This section searches 10 crystals that contain aluminium for a minimum direct gap of 1.568 eV, with a tolerance of 0.100 eV. The minimum direct gap is calculated for each candidate in turn, with vdW-DF-cx in SIESTA 5.4.2. The calculations start from structures that had already been relaxed with r2SCAN. The table below gives the mean atomic mass of every candidate, which is known in advance.

```json
[
  {"candidate": "Al4SbAs2P (P3m1)", "mean atomic mass (u)": 51.3},
  {"candidate": "AlAu2BiO4 (P-3m1)", "mean atomic mass (u)": 86.7},
  {"candidate": "ScAl3N4 (P3m1)", "mean atomic mass (u)": 22.7},
  {"candidate": "LaYAl2O6 (P4/mmm)", "mean atomic mass (u)": 37.8},
  {"candidate": "Al2GaIn2N5 (I-4m2)", "mean atomic mass (u)": 42.3},
  {"candidate": "YSc2AlO6 (P-6m2)", "mean atomic mass (u)": 30.2},
  {"candidate": "YAl3O6 (C2/m)", "mean atomic mass (u)": 26.6},
  {"candidate": "Sc2Al2InN5 (Immm)", "mean atomic mass (u)": 32.9},
  {"candidate": "Al2GaInSbAs3 (P1)", "mean atomic mass (u)": 73.1},
  {"candidate": "AlIn2As2P (Cm)", "mean atomic mass (u)": 72.9}
]
```

Earlier results for crystals that contain aluminium show that those with a higher mean atomic mass mostly have a smaller minimum direct gap. This guides the choice of the next candidate. First, YSc2AlO6 is calculated. Its minimum direct gap is 3.396 eV. The result is above the target. The next candidate, Al4SbAs2P, has a higher mean atomic mass of 51.3 u and gives 0.594 eV. A straight line through the last two results puts the target at a mean atomic mass of about 44.0 u. Among the crystals left, Al2GaIn2N5 comes nearest, at 42.3 u, and gives 1.106 eV. A linear estimate places the target at a mean atomic mass of about 34.2 u. The nearest candidate still available is Sc2Al2InN5, with 32.9 u, and its result is 1.554 eV. This crystal is the one that was looked for, so the search ends after four runs.